## Screening crystals that contain zinc for a desired band gap

This section searches 11 crystals that contain zinc for one whose band gap equals 1.72 eV, allowing a deviation of 0.08 eV. Each candidate is calculated separately in the unnamed code with HSE06. Values of the mean atomic mass, available beforehand for every candidate, are collected in the table below.

```
candidate,mean atomic mass (u)
ZnCu2GeTe3Se (P1),90.9
Cu2ZnSnS4 (I-4),54.9
MgZn3Se4 (Pm),67.0
Zn6SeS5 (P-62m),52.6
ZnGaAgSe3 (Cm),80.0
Zn2AlCu5 (I4/mmm),59.4
Zn8SO7 (P3m1),41.7
Mg4ZnNi3O8 (P-6m2),29.2
BaZnO2 (Cmcm),58.7
Zn3CdHg2O6 (Cm),67.1
ZnO (R3m),40.7
```

In selecting candidates, use is made of the observation, based on earlier results for crystals that contain zinc, that a higher mean atomic mass is mostly associated with a smaller band gap.

Starting with BaZnO2, the calculated band gap is 3.88 eV.

This value is too high, so a crystal with a higher mean atomic mass is considered next: ZnGaAgSe3, whose mean atomic mass is 80.0 u. It gives 1.06 eV.

This value is too low, so a crystal with a lower mean atomic mass is considered next: Zn3CdHg2O6, whose mean atomic mass is 67.1 u. It gives 1.81 eV.

The search ends here without success. On the basis of the results so far and the rule that directed the search, the wanted crystal would have a mean atomic mass between 67.1 u and 80.0 u. Among the candidates not yet tried, none lies in this interval. The closest value reached was Zn3CdHg2O6's, 1.81 eV.